Our question is simple to state: what strain along [111] under uniaxial stress brings the volume per atom of Cr2CuSe4 (spinel) to 18.99 Å³, to within 0.01 Å³? Calculations with PBEsol in VASP will tell us. Runs are available at -2.25, -1.5, -0.75 and 0 % and at no other settings.

A first calculation at 0 % yields 19.08 Å³. Our current value is too high. Because stretching a crystal usually gives it more volume, the next run uses -1.5 %, and the result is 18.99 Å³. This result is close enough to the target, so the search stops after two runs.